**Searching crystals that contain lead for a chosen mean nearest-neighbour distance**

In this example we search among 9 crystals that contain lead. The goal is a mean nearest-neighbour distance of 2.94 Å, within 0.02 Å. We run LDA calculations in VASP, one candidate after another.

Each candidate has a known mean atomic mass. The following table lists them.

| candidate | structure | mean atomic mass (u) |
|---|---|---|
| MgCd3Pb2O8 | R-3m | 64.6 |
| Sr2NbPbO6 | Fm-3m | 57.1 |
| MoPb2 | P6_222 | 170.1 |
| Ba2HfPbO6 | P4/mmm | 75.6 |
| Sr2TiPbO6 | Amm2 | 52.6 |
| SiPbP2 | P3m1 | 74.3 |
| Ba4Zr3PbO12 | Im-3m | 61.1 |
| GePb3C2 | P3m1 | 119.7 |
| SiGePb6O2 | P4/mmm | 137.6 |

For crystals that contain lead, a higher mean atomic mass mostly goes with a larger mean nearest-neighbour distance. Earlier results show this. It helps us pick the next candidate.

The first candidate is Sr2TiPbO6. Its mean nearest-neighbour distance comes out as 2.05 Å. The value lies below the target. The next candidate should have a higher mean atomic mass. SiGePb6O2 has 137.6 u, and it gives 2.64 Å. This falls short of the target. Next we look for a higher mean atomic mass. We take MoPb2, whose mean atomic mass is 170.1 u. It yields 2.93 Å. Here we have found the crystal we were looking for. No more candidates need checking.